We want to know at which biaxial strain in the (001) plane the mean nearest-neighbour distance of CrGe (P2_13) comes to 2.4193 Å, allowing a deviation of 0.0009 Å. Calculations with MACE-MPA-0 in MACE 0.3.16 give the answer. Calculations are available at -3, -2, -1 and 0 % and at no other settings.

At 0 %, the first run gives a value of 2.4318 Å. At this point the value is too high. It is known that stretching a crystal usually moves its atoms apart, so the search moves to −1 %. The result there is 2.4257 Å.

The last two runs define a straight line, which crosses the target at about −2.0 %. At −2 %, the nearest available setting, the result is 2.4197 Å. This meets the tolerance, and the search finishes.